This entry determines the pressure at which the longitudinal speed of sound of SrCl2 (fluorite) reaches 4.49 km/s, within 0.01 km/s, using PBEsol calculations in VASP. Calculations are available only at the following settings: 0, 0.5, 1 and 1.5 GPa.

The search begins at 0 GPa, with a result of 4.27 km/s. Too low a value at the very first setting, which lies at one end of the range, leaves settings on one side only. Of these, 1 GPa is tried next and gives 4.42 km/s. A straight line through the last two runs reaches the target at about 1.47 GPa. The nearest available setting is 1.5 GPa, which gives 4.49 km/s. The search is complete after three runs, since the result lies within the tolerance.